We seek the biaxial strain in the (0001) plane that brings the band gap of MgZnO2 (P3m1) to 3.34 eV, within 0.01 eV, using HSE06@PBE calculations in GPAW. All structures were first relaxed with PBE. Given: calculations can be carried out at 0, +1.2, +2.4 and +3.6 % and at no intermediate or further setting.

Starting at 0 %: 3.47 eV. Since the first run already sat at an end of the range and came out too high, every remaining candidate lies on one side of it. Next: +1.2 %. Result: 3.44 eV. Since the last step did not go far enough, the next run is further on, at +2.4 %. Result: 3.42 eV. The last step went the right way but not far enough, so +3.6 %, further on, is next. It gives 3.34 eV. This is within the tolerance, and the search ends.